Minimum direct gap of GaIn3Te2Se2 (P3m1) as a function of strain along [1-100] under uniaxial stress

The strain along [1-100] under uniaxial stress is sought at which the minimum direct gap of GaIn3Te2Se2 (P3m1) comes to 0.36 eV, within 0.01 eV. The minimum direct gap is calculated with PBE+D3(BJ) in GPAW 26.7.0. Restriction: the setting is limited to -2, -1, 0 and +1 %.

First result, at 0 %, is 0.24 eV. Since the value is too low and one run cannot show the direction, the next run is at −2 %. It gives 0.36 eV. That meets the target of 0.36 eV within the tolerance, so no further run is needed.